Aim of this series: the biaxial strain in the (0001) plane giving Li2GeTeO6 (R3) a minimum direct gap of 1.749 eV within 0.010 eV, found from runs with PBE+D3(BJ) in CP2K. Geometry: relaxed with PBE prior to the calculations recorded here. Settings available for the runs: -1, 0, +1 and +2 %. Nothing in between could be run.

First run at 0 %: 1.781 eV.

Too high. With only one point the direction was not known, so a second run followed at +2 %, giving 1.648 eV.

Since the target fell between the runs at 0 % and +2 %, a run at +1 % was made next. Result: 1.719 eV.

The search stopped without success. Runs at the neighbouring settings 0 % and +1 % fell on either side of the target, 1.749 eV, both outside the tolerance. +1 % was the closer, with 1.719 eV. By linear interpolation the target corresponded to about +0.5 %.

The full list of runs, in order of execution, is given below.

```
strain (%)  minimum direct gap (eV)
0                             1.781
2                             1.648
1                             1.719
```